Which of the crystals of space group C2 that contain sulfur has the minimum direct gap I was after

I searched 9 crystals of space group C2 that contain sulfur for a minimum direct gap of 0.9 eV, with a tolerance of 0.1 eV, calculating one candidate at a time with PBEsol in Quantum ESPRESSO 7.5. Earlier calculations give the mean nearest-neighbour distance of each candidate, listed in the table below.

```
candidate     mean nearest-neighbour distance (Å)
AlInHgTe2S2                                  2.45
SiGeSn2Se4S4                                 2.27
K2Hg3Ge2S8                                   2.38
K2Hg3Pb2S8                                   2.53
Li6HS2Br                                     2.15
K2Hg3Si2S8                                   2.33
ZnAlInTe2S2                                  2.42
SiS2                                         2.14
CaCu2GeSe2S2                                 2.34
```

For crystals of space group C2 that contain sulfur, earlier results show that those with a larger mean nearest-neighbour distance mostly have a smaller minimum direct gap, so I used that to guide the choice. I began with AlInHgTe2S2. Its minimum direct gap comes out at 0.7 eV. To bring the value up, ZnAlInTe2S2 is chosen for its smaller mean nearest-neighbour distance (2.42 Å). Result: 0.9 eV. So this crystal is the answer, after two runs.